**The strain along [100] under uniaxial stress at which HfS3 (P2_1/m) reaches a desired uniaxial stress**

We look for the strain along [100] under uniaxial stress that brings the uniaxial stress of HfS3 (P2_1/m) to 3.0 GPa, within 0.3 GPa, using HSE06+D3 calculations in VASP. We can compute the crystal only at -3, -1.5, +1.5 and +3 %.

Starting at +1.5 %, we get 1.5 GPa. So far the result is too low, and physics points the way: more stretching needs more tensile stress. The search therefore tries +3 % and obtains 2.8 GPa. This result lies close enough to the target of 3.0 GPa, and the search ends after two runs.